# Searching crystals that contain copper for a crystal with a wanted shear modulus

Using LAMMPS with EAM, we calculate the shear modulus of 12 crystals that contain copper, one at a time, until one reaches 32.4 GPa within 1.0 GPa. We start from the volume per atom of the candidates, as found in earlier calculations.

| candidate | volume per atom (Å³) |
|---|---|
| TaAl10Cu (R-3) | 16.433 |
| CoCu2 (C2/m) | 11.579 |
| Cu7Ag2Pt3 (P-4m2) | 12.996 |
| AlCu5 (C2/m) | 12.110 |
| CoNi2Cu (P2/m) | 11.168 |
| Al5Cu (R-3c) | 15.990 |
| NiCu2Pt (C2/m) | 11.711 |
| Ni3CuPt2 (P2/m) | 11.936 |
| Fe2Ni4CuPt (P2/m) | 11.441 |
| CoNiCuPt (Pmmm) | 11.710 |
| Co2Ni3Cu3 (P4mm) | 11.320 |
| ZrCu6Mo (Pmm2) | 13.332 |

For crystals that contain copper, earlier results suggest that the shear modulus is mostly lower where the volume per atom is larger, and the search follows this trend.

We start with NiCu2Pt, which gives 61.0 GPa. To bring the value down, the search moves to a larger volume per atom and takes Al5Cu (15.990 Å³), which gives 32.4 GPa. This crystal is the one we were looking for, and the search ends here after two runs.